At which pressure does the maximum zone-centre phonon frequency without LO shift of AlP (zinc blende) come to 431.21 cm⁻¹, within 2.00 cm⁻¹? We answer this with PET-OMAD-S calculations in UPET. Runs are available at 0, 1.5, 3 and 6 GPa and at no other setting.

Our first run uses 3 GPa and returns 449.88 cm⁻¹. The value lies above the target. With only one run, the direction is unclear, so a second run at 6 GPa follows and gives 466.97 cm⁻¹.

Drawing a straight line through the last two results places the target near -0.3 GPa. We take 0 GPa, the nearest setting we can use, and obtain 431.35 cm⁻¹. The value is close enough to the target, so the search concludes after three runs.